Among 12 crystals that contain molybdenum, one with a mean nearest-neighbour distance of 2.4392 Å, to within 0.0200 Å, is sought. Each candidate is calculated in turn with rev-vdW-DF2 in VASP 6.6.1. The mean atomic mass is already known for each candidate:

```
candidate,structure,mean atomic mass (u)
WMoTeSeS2,P3m1,91.7
W2Mo2Te5Se3,P3m1,119.5
VWMo2S8,Pmm2,56.9
W2Mo2Te5S3,Pm,107.8
Nb2WMoS8,P-6m2,60.2
Nb3MoTe2Se6,Pm,92.0
WMoN2,Pmm2,77.0
W3MoSe3S5,Pm,87.1
MoSn2Se3S3,Cm,74.1
MoN,WC type,55.0
MoO3,P2_1/m,36.0
ReWMo2Se8,Pmm2,99.5
```

Earlier data on crystals that contain molybdenum show that the mean nearest-neighbour distance is mostly larger where the mean atomic mass is higher. This holds for crystals that contain molybdenum and directs the search. W2Mo2Te5S3 comes first and gives a mean nearest-neighbour distance of 2.6017 Å. This is too high, so a crystal with a lower mean atomic mass is next: Nb3MoTe2Se6, at 92.0 u. It gives 2.6103 Å. With Nb3MoTe2Se6, the result moves the wrong way despite the rule of thumb, so the mean atomic mass does not explain everything. The search proceeds. Since the value is above the target, WMoN2 is chosen for its lower mean atomic mass of 77.0 u. Its result is 2.1733 Å. The last two results, joined by a straight line, point to a mean atomic mass of about 86.1 u. W3MoSe3S5, at 87.1 u, is the closest left and gives 2.4447 Å. This is the crystal sought. The search took four runs.